The question here is what biaxial strain in its plane brings the band gap of BiSbTe3 (single layer) to 0.227 eV, within 0.030 eV. Runs with LDA in VASP 6.6.1 are used to find it. Within this data set, results can only be looked up at 0, +1.5, +3 and +6 %.

The search starts at 0 %, where the result is 0.726 eV. The search started at one end of the available settings. That first value is too high, so the remaining candidates all lie on one side, and +1.5 % comes next. Its result is 0.589 eV.

From a straight line through the last two points, the target lies at about +5.5 %. The run at +6 %, which is closest to that, gives 0.225 eV. The result is within the tolerance, so the search stops here.